**Finding a wanted minimum direct gap among sheets that contain indium**

This section searches 8 sheets that contain indium for a crystal with a minimum direct gap of 1.155 eV, allowing a deviation of 0.050 eV. Calculations with PBE+D3(BJ) in GPAW are carried out for one candidate after another. The table below lists the mean nearest-neighbour distance of each candidate, taken from earlier calculations.

```
candidate	form	mean nearest-neighbour distance (Å)
InBrO	single layer	2.330
InBi2SbS6	2 layers	2.567
AlInS3	single layer	2.399
Ga4In2Se3S3	2 layers	2.432
Ga2In2TeSe3	single layer	2.547
GaIn3Te4	3 layers	2.732
AlGaIn2Te2Se2	2 layers	2.583
AlInCdS4	single layer	2.376
```

Earlier results for sheets that contain indium show that those with a larger mean nearest-neighbour distance mostly have a smaller minimum direct gap. This guides the choice of candidates. Starting with InBrO, the search obtains a minimum direct gap of 2.493 eV. Since the result is above the target, a crystal with a larger mean nearest-neighbour distance is chosen next. This is InBi2SbS6, whose mean nearest-neighbour distance is 2.567 Å, and its result is 1.012 eV. A linear estimate from the last two results suggests a mean nearest-neighbour distance of roughly 2.544 Å. The closest remaining candidate is Ga2In2TeSe3 (2.547 Å), which yields 1.172 eV. That result is within the tolerance, so this is the crystal that was sought.